Search for a target Grüneisen parameter among crystals with the half-Heusler structure that contain ruthenium

This section looks for a Grüneisen parameter of 1.789, to within 0.009, among 8 crystals with the half-Heusler structure that contain ruthenium. The Grüneisen parameter of each candidate is computed separately with PBEsol in VASP 6.6.1.

The table below lists the Debye temperature of each candidate from earlier calculations.

| candidate | elastic Debye temperature (K) |
|---|---|
| NbRuSb | 348.05 |
| AlCuRu | 199.72 |
| ZrRuSb | 296.24 |
| TaRuSb | 317.33 |
| RuMoSi | 426.44 |
| VRuSi | 330.15 |
| RuWSi | 373.41 |
| NbRuSi | 359.77 |

For crystals with the half-Heusler structure that contain ruthenium, earlier results indicate that the Grüneisen parameter is mostly smaller where the Debye temperature is higher. The choice of candidates follows this.

A first calculation for TaRuSb gives 1.624.

Being below the target, this calls for a lower Debye temperature. AlCuRu, at 199.72 K, gives 1.789.

This result lies within the tolerance, so this crystal is the one looked for.